# Setting the lattice parameter a of CrSBr (single layer) by varying the share of Cr replaced by Co

The target is a lattice parameter a of 3.54 Å for CrSBr (single layer), with a tolerance of 0.01 Å. The setting to be varied is the share of Cr replaced by Co. All runs use PET-OMat-S in UPET 0.3.1. Only the settings 0, 25, 50, 75 and 100 % can be computed. Values between them are not available.

The first setting is 50 %. It gives 3.47 Å. The value is below the target. The direction to move is not yet known, so we try 75 %. The result is 3.44 Å. This step took us in the wrong direction. A run at 25 %, on the other side, gives 3.51 Å. On a linear estimate, the target lies at about 4 %. The nearest setting we can use is 0 %. There the value is 3.54 Å. This lies within the tolerance of the target, so the search ends.